Using PBE in GPAW, we look for the share of Ag replaced by Na at which KAg3Se2 (C2/m) has a band gap of 0.478 eV, give or take 0.080 eV. Calculations are available only at the following settings: 0, 33.3, 50, 83.3 and 100 %.

The first run, at 83.3 %, gives 1.011 eV.

Since the result is too high and a single point says nothing about the direction, we add a run at 50 %, which gives 0.950 eV.

We moved in the right direction but are not there yet. Going further, to 0 %, gives 0.000 eV.

From a straight line through the last two points, the target should lie near 25 %. The nearest setting we can use is 33.3 %, and it gives 0.463 eV.

This meets the target within the tolerance, and the search is complete after four runs.